Question: which biaxial strain in the (010) plane gives InCuAg4Sn2 (Pm) a density of 8.74 g/cm³, to within 0.01 g/cm³? Runs with VASP at the PBE level settle it. The calculations are limited to -3, -2, -1 and 0 %.

The run at -3 % comes first and gives 8.92 g/cm³. Because stretching a crystal usually lowers its density, a result that is too high points to -1 %. That run gives 8.81 g/cm³. A straight line through the last two runs reaches the target near +0.3 %. The nearest available setting, 0 %, gives 8.74 g/cm³. That is within tolerance, so no further run is needed. The search took three runs.